# How a crystal with a target band gap is picked out from crystals that contain tellurium

Among 11 crystals that contain tellurium, the one with a band gap of 2.17 eV is to be found, to within 0.10 eV. The candidates are calculated one at a time in VASP 6.6.1 with r2SCAN+D3(BJ). The crystal structures used here had been relaxed beforehand with a different method, PBEsol.

The following table lists the mean atomic mass of each candidate, which is already known.

```
candidate     structure  mean atomic mass (u)
ZnTe        zinc blende                    96
CdHg3Te4          P-43m                   153
Mg3ZnTe4          P-43m                    81
MgAg2GeTe4          I-4                   103
CdCu2SiTe4        I-42m                    97
MgZn3Te4          P-43m                    91
Cd3Te2S           P-3m1                   104
Cd4TeSe2S            Pm                    96
MgZnTe2           P-4m2                    86
ZnCu2SiTe4        I-42m                    91
MgTe        zinc blende                    76
```

For crystals that contain tellurium, the mean atomic mass and the band gap have mostly moved in opposite directions in earlier results: a higher mean atomic mass went with a smaller band gap. The next candidate is chosen on this basis.

The calculation is first made for ZnCu2SiTe4, giving 0.49 eV. A lower mean atomic mass should bring the value up, so MgTe is chosen, with 76 u. Its result is 3.16 eV. A straight line through the last two results puts the target at a mean atomic mass of about 82 u. Of the remaining candidates, Mg3ZnTe4 comes nearest, with 81 u, and gives 2.45 eV. From the last two results, a straight line suggests a mean atomic mass of about 83 u. The candidate closest to this is MgZnTe2, with 86 u, and a value of 2.17 eV is found. The target, 2.17 eV, is met within the tolerance, so the search ends with this crystal after four runs.